Exercise: at which biaxial strain in the (100) plane does the volume per atom of RuSb2 (Pnnm) reach 21.61 Å³, within 0.04 Å³? We answer this with PET-OMat-S calculations in UPET 0.3.1. Consider only -1.5, -0.75, 0, +0.75 and +1.5 %, since runs at any other setting are not possible here.

At +0.75 %, the calculation yields 22.00 Å³. With the value too high, the next setting is chosen on the side indicated by the fact that stretching a crystal usually gives it more volume. This is 0 %, and the result is 21.82 Å³. Drawing a straight line through the last two results puts the target near -0.88 %. The closest setting available is -0.75 %. It gives 21.61 Å³. Since this agrees with the target 21.61 Å³ within the tolerance, the search stops here.

The complete sequence of runs is summarized below.

| strain (%) | volume per atom (Å³) |
|---|---|
| 0.75 | 22.00 |
| 0 | 21.82 |
| -0.75 | 21.61 |